At which uniaxial strain along z does the volume per atom of ZnS (zinc blende) come to 20.17 Å³, within a tolerance of 0.03 Å³? Calculations with r2SCAN, carried out in the unnamed code, are used to answer this. Runs were possible at 0, +0.5, +1, +1.5, +2, +2.5 and +3 % only, and the discussion below is confined to these settings.

A first run is made at 0 %, yielding 19.56 Å³.

At +1.5 %, the calculation gives 19.86 Å³. This setting was selected because the preceding value was too low and because stretching a crystal usually gives it more volume.

A straight line through the last two results reaches the target at about +3.05 %. The nearest available setting is +3 %, which gives 20.15 Å³.

This is sufficiently close to the target value of 20.17 Å³, and the search ends here.